**Which share of Ge replaced by Zr gives the wanted lattice parameter c for Si3Ge3N8 (R-3m)**

Target: a lattice parameter c of 14.68 Å for Si3Ge3N8 (R-3m), within 0.06 Å. The setting to vary is the share of Ge replaced by Zr. All runs use PET-OMat-S in UPET 0.3.1. The search is limited to 0, 33.3, 66.7 and 100 %. Runs cannot be made at any other setting.

The search starts at 0 %. The result is 13.98 Å.
No setting lies past the one used first. That first value was too low. The search can therefore move in one direction only. It moves to 33.3 %, which gives 14.52 Å.
The last step closed part of the gap. Going further, to 100 %, gives 15.27 Å.
The target lies between the results at 33.3 % and 100 %. The next run is at 66.7 %, between them. It gives 14.72 Å.
This is within the tolerance. The search ends.